Searching crystals that contain cadmium for a target elastic constant C12

One at a time, candidates from 8 crystals that contain cadmium are calculated with MACE-MPA-0 in MACE 0.3.16 until one shows an elastic constant C12 of 112.4 GPa, within 2.0 GPa. The table below lists the formation energy of each candidate, taken from calculations made earlier.

| candidate | structure | formation energy (eV/atom) |
|---|---|---|
| CdHgSeS | P3m1 | -0.3940 |
| Be2Cd4Se3S3 | P3m1 | -0.5894 |
| Cd2BiTe6N | P31m | 0.1339 |
| Ga4CdSnO8 | F-43m | -1.7072 |
| MgCdSi2P4 | I-4 | -0.3334 |
| TiCdTeO2 | P4/mmm | -1.5181 |
| Zn4CdHg3Se8 | R3m | -0.4922 |
| Be3CdTe2S2 | R3m | -0.5107 |

Since earlier results for crystals that contain cadmium mostly pair a higher formation energy with a lower elastic constant C12, the candidates are chosen accordingly.

First, Zn4CdHg3Se8 is calculated. Its elastic constant C12 comes out as 32.3 GPa. The result is too low. The next candidate therefore has a lower formation energy: Ga4CdSnO8, at -1.7072 eV/atom, which gives 111.5 GPa. The result agrees with 112.4 GPa within the tolerance, which identifies this crystal as the one sought.